Finding a target transverse speed of sound among crystals of space group P4/mmm

Among 15 crystals of space group P4/mmm, we look for one whose transverse speed of sound equals 2.4 km/s within 0.1 km/s. UPET calculates the transverse speed of sound at the PET-OMat-S level for one candidate at a time. Earlier calculations give the volume per atom of each candidate, as listed below.

```
candidate  volume per atom (Å³)
AlGa4Co5                  11.90
TaNbCN                    11.13
Mn2FeNi                   10.85
TaNbRh6                   14.78
SrCoNO2                   11.66
CaHgSn2                   26.42
AgMo3                     16.47
Ru2WMo                    14.92
TaCo6Mo                   11.76
Al9CuAg2                  16.28
SrMnNO2                   12.16
V2SiN                     11.85
Ti2CuW                    15.43
TiMo3                     15.72
NbCoSi2                   13.38
```

For crystals of space group P4/mmm, earlier results link a larger volume per atom to a lower transverse speed of sound in most cases, and the search follows this trend. The search begins with AlGa4Co5. Its transverse speed of sound comes out at 2.8 km/s. Above target. Next comes TaNbRh6, with a larger volume per atom (14.78 Å³), and the result is 3.4 km/s. The value for TaNbRh6 goes the wrong way despite its volume per atom. The rule of thumb has limits, and the search carries on. To bring the value down, we pick a crystal with a larger volume per atom, AgMo3 at 16.47 Å³. It gives 2.3 km/s. The result lies within the tolerance, so this is the crystal we look for, found after three runs.